We have 11 crystals that contain rubidium. We want one whose mean nearest-neighbour distance is 2.27 Å, give or take 0.05 Å. The mean nearest-neighbour distance comes from PET-OMat-S calculations in UPET, one crystal after another.

The table below gives the mean atomic mass of all candidates. These values are known beforehand.

| candidate | mean atomic mass (u) |
|---|---|
| RbBiP2Se6 (P2_1) | 83.02 |
| Rb2Li2SeS (P4mm) | 49.31 |
| Rb2HfCdTe4 (P-6m2) | 121.53 |
| CsRbAu2 (P4/mmm) | 153.08 |
| RbK3Te4Se (Imm2) | 88.01 |
| CsRbPtCl6 (F-43m) | 69.57 |
| CsRbSnI6 (F-43m) | 122.05 |
| Rb2SnPbBr6 (P4/mmm) | 97.63 |
| Cs3RbCl4 (I4/mmm) | 78.25 |
| RbGaO2 (Fd-3m) | 46.80 |
| Rb2MoCl6 (Fm-3m) | 53.29 |

We use a trend from earlier results. In crystals that contain rubidium, the mean nearest-neighbour distance is mostly larger when the mean atomic mass is higher.

We calculate Rb2SnPbBr6 first. It gives 3.19 Å. Since the result is too high, we choose a crystal with a lower mean atomic mass. This is Rb2Li2SeS, at 49.31 u. Its result is 2.87 Å. Too high. We move to a lower mean atomic mass and pick RbGaO2, whose mean atomic mass is 46.80 u. This gives 2.25 Å. That matches the target. The search stops here.